## TiFe2Sn (Heusler): adjusting biaxial strain in the (001) plane to obtain a required volume per atom

The volume per atom of TiFe2Sn (Heusler) is to be brought to 13.66 Å³, within 0.02 Å³, by adjusting the biaxial strain in the (001) plane. All runs use PET-OMat-S in UPET. The runs were restricted to -2.4, -1.6, -0.8 and 0 %, and no other settings can be evaluated.

The search begins at −2.4 %, which gives 13.39 Å³.

At this stage the result is too low. It is known that stretching a crystal usually gives it more volume. The search therefore moves to −0.8 %, where the value is 13.66 Å³.

This lies within the tolerance, and the search ends here.